At which strain along [010] under uniaxial stress does the mean nearest-neighbour distance of Ti3TaSi2Ge2 (Pmmm) reach 2.5937 Å, within 0.0010 Å? This question is answered by calculations with PBE in VASP 6.6.1. Each run must use one of the following settings: 0, +1.5, +3 and +4.5 %.

The run at 0 % serves as a starting point and gives 2.6160 Å.

An initial value above the target, obtained at the limit of the range, left settings on only one side to try. Next was +3 %: 2.6005 Å.

According to a straight line through the last two points, the target lies at roughly +4.3 %. At +4.5 %, the nearest available setting, the value is 2.5941 Å.

This agrees with the target of 2.5937 Å within the tolerance, which concludes the search after three runs.